The task is to pick, from 11 crystals that contain aluminium, a crystal whose effective hole mass is 0.536 mₑ, give or take 0.010 mₑ. Each candidate is calculated in turn with r2SCAN+rVV10, using VASP 6.6.1. The atomic positions and cell shapes come from an earlier relaxation with r2SCAN+D3(BJ). Here are the candidates together with their minimum direct gaps, taken from earlier calculations.

| candidate | minimum direct gap (eV) |
|---|---|
| Al4B4AsN7 (Pmm2) | 1.558 |
| Al3Ga5Se8 (P3m1) | 1.758 |
| AlGeTe3 (P-31m) | 1.464 |
| AlB3PN3 (P3m1) | 0.962 |
| Al2GaTe3 (C2/m) | 1.747 |
| AlB4As2N3 (Cm) | 1.734 |
| Al6Te2Se3S (Cm) | 1.509 |
| Al8Se5S3 (Cm) | 1.714 |
| Al4B4PN7 (Pmm2) | 1.945 |
| Al4Se3S (Cm) | 1.806 |
| Al4Se3S (P3m1) | 2.678 |

When we choose among the candidates, a pattern from earlier results helps. In crystals that contain aluminium, those with a larger minimum direct gap mostly also have a larger effective hole mass.

We begin the search with Al4B4PN7. The result is 1.088 mₑ. Since the value exceeds the target, the next candidate should have a smaller minimum direct gap. The calculation for AlB3PN3, whose minimum direct gap is 0.962 eV, gives 0.251 mₑ. The last two results define a straight line, and that line meets the target at a minimum direct gap of about 1.297 eV. Of the remaining candidates, AlGeTe3, with 1.464 eV, is the best match. It gives 0.314 mₑ. Since the value is too low, a crystal with a larger minimum direct gap is chosen next. This is Al4Se3S (Cm), with 1.806 eV, and it gives 0.543 mₑ. Because this result is within the tolerance, this crystal is the one we were looking for.